**The biaxial strain in the (0001) plane at which Zn4GaInO7 (P6_3/mmc) reaches a target volume per atom**

For Zn4GaInO7 (P6_3/mmc), we search for the biaxial strain in the (0001) plane at which the volume per atom equals 12.007 Å³ within 0.030 Å³. All runs use MACE-MPA-0 in MACE 0.3.16. The set of possible settings consists of -2.4, -1.2, 0, +1.2 and +2.4 % and nothing in between.

The first run, at 0 %, gives 12.349 Å³. We know that stretching a crystal usually gives it more volume. With the current value too high, this points to -1.2 %, which yields 12.174 Å³.

The linear estimate from the last two runs points to about -2.3 %. We run at -2.4 %, the closest available setting, and obtain 11.995 Å³. The result meets the target 12.007 Å³ within the tolerance, and we stop here after three runs.